Target: a lattice parameter b of 5.656 Å for RbScHf2O6 (Amm2), within 0.004 Å. The setting varied is pressure, and each run is carried out with PBE in VASP. Only the settings 0, 2.5, 5 and 7.5 GPa are available for runs in this workflow.

The first run, at 0 GPa, gives 5.740 Å. Because pressure usually shortens the lattice parameters and the current value is too high, the workflow selects 5 GPa as the next setting. It returns 5.680 Å.

A straight line through the last two runs reaches the target at about 7.0 GPa. The nearest available setting is 7.5 GPa, which gives 5.654 Å. This lies within the tolerance, so the search ends.